This section describes a search for the pressure at which the calculated mean nearest-neighbour distance of In2Ge2O7 (C2/m) equals 1.8476 Å within 0.0010 Å. All runs used PBE as implemented in GPAW 26.7.0. Runs are available at 0, 3, 6 and 12 GPa and at no other settings.

The initial setting of 6 GPa results in 1.8312 Å.

Given that pressure usually brings the atoms closer together, and that the value found so far is too low, the search continues at 0 GPa. The result there is 1.8476 Å. This meets the target within the tolerance, and the search is therefore complete.